### Crystals of space group I-42d that contain sulfur: screening for a target maximum zone-centre phonon frequency without LO shift

The task is to find which of 14 crystals of space group I-42d that contain sulfur has a maximum zone-centre phonon frequency without LO shift of 699.2 cm⁻¹, within 10.0 cm⁻¹. The maximum zone-centre phonon frequency without LO shift is calculated for one candidate at a time with PBEsol in VASP. The candidates and their bulk modulus, as obtained in earlier calculations, are as follows.

| candidate | bulk modulus (GPa) |
|---|---|
| AgGaS2 | 73 |
| AlCuS2 | 91 |
| B2CS | 222 |
| NaGaS2 | 36 |
| GaCuS2 | 88 |
| CuBS2 | 128 |
| Be2SeS | 88 |
| ZnBeS2 | 88 |
| Mg2TeS | 46 |
| SiS2 | 27 |
| MgCdS2 | 60 |
| GeS2 | 22 |
| LiYS2 | 34 |
| SnS2 | 12 |

In earlier work on crystals of space group I-42d that contain sulfur, crystals with a higher bulk modulus have mostly shown a higher maximum zone-centre phonon frequency without LO shift. The next candidate is chosen with this in mind. The search began with NaGaS2. Its maximum zone-centre phonon frequency without LO shift came out as 369.6 cm⁻¹. The value lies below the target. The next calculation was for CuBS2, which has a higher bulk modulus (128 GPa), and the result was 658.1 cm⁻¹. As the value is too low, the search moved to a higher bulk modulus, choosing B2CS (222 GPa). The calculation gave 1021.1 cm⁻¹. The search ends here without a match. On the results so far and the rule that guided the search, the wanted crystal should have a bulk modulus between 128 GPa and 222 GPa, yet none of the untried candidates falls in that range. The closest result was that of CuBS2, at 658.1 cm⁻¹.